Target: a density of 3.577 g/cm³ for In2O3 (C2/m), with a tolerance of 0.200 g/cm³. The setting to vary is the share of In replaced by Al, and the calculations use SevenNet-l3i5 in SevenNet. Only the settings 0, 25, 50, 75 and 100 % are available, so the search is limited to these values.

The first run, at 0 %, gives 6.685 g/cm³. The value from the first run, made at the extreme setting, is too high. With only one direction left, we take 25 % next. The result is 6.069 g/cm³. The value moved toward the target without reaching it, so we continue to 50 % and get 5.163 g/cm³. A straight line through the last two runs reaches the target at about 94 %. The nearest available setting is 100 %, which gives 3.511 g/cm³. The result matches the target within the tolerance, so we stop here.